### Locating a target Debye temperature within crystals of space group P6_3/mmc

Using the unnamed code and PBEsol, the Debye temperature is calculated for candidates from a set of 9 crystals of space group P6_3/mmc, one at a time, until a value within 20 K of 356 K is found. The mean nearest-neighbour distance of each candidate, known from earlier calculations, is listed below.

| candidate | mean nearest-neighbour distance (Å) |
|---|---|
| MoN | 2.146 |
| InTlS2 | 2.765 |
| Zr2GaC | 2.451 |
| GaInO3 | 1.991 |
| VB2 | 1.868 |
| Hf2GaC | 2.417 |
| ZrInNi2 | 2.568 |
| WB2 | 1.932 |
| CaLi2 | 3.229 |

Earlier results for crystals of space group P6_3/mmc show that those with a larger mean nearest-neighbour distance mostly have a lower Debye temperature. This guides the choice of candidates.

Run 1, InTlS2: 223 K. To raise the result, ZrInNi2 is chosen, whose mean nearest-neighbour distance is smaller (2.568 Å). Its value is 350 K. The result agrees with the target of 356 K within the tolerance. This crystal is therefore the one sought, found after two runs.